# Finding a target effective electron mass among crystals of four elements

Calculations with r2SCAN in the unnamed code, done one candidate at a time, were used to find which of 10 crystals of four elements has an effective electron mass of 0.56 mₑ, within 0.02 mₑ. The input structures are PBEsol-relaxed.

The table lists the band gap for each candidate, from previous calculations.

```
candidate,structure,band gap (eV)
Li2CdGeS4,Pmn2_1,2.9
LaYAl2O6,I-42m,4.2
KScZr2O6,Amm2,4.0
BaCaSn2O6,Pm,1.9
AlGa2InS6,R3,1.7
SrSc2ZrO6,R32,3.7
SrSc2SnO6,R32,1.9
SiGe4SnN8,R3m,2.0
ZrTiGe2O6,Pmm2,1.8
YSc3Al2N6,C2/m,0.9
```

The choice is guided by earlier results for crystals of four elements, where a larger band gap mostly came with a larger effective electron mass.

First candidate: AlGa2InS6, with an effective electron mass of 0.14 mₑ.

Since the value is too low, a larger band gap is needed. SrSc2ZrO6, with 3.7 eV, gives 0.76 mₑ.

Fitting a line through the last two results gives a band gap of roughly 3.1 eV. Of the remaining crystals, Li2CdGeS4 comes closest with 2.9 eV, and gives 0.30 mₑ.

Result after three runs: no hit. Based on the values so far and the search rule, the crystal being sought should have a band gap between 2.9 eV and 3.7 eV, but none of the untried candidates falls in that range. Closest was SrSc2ZrO6 at 0.76 mₑ.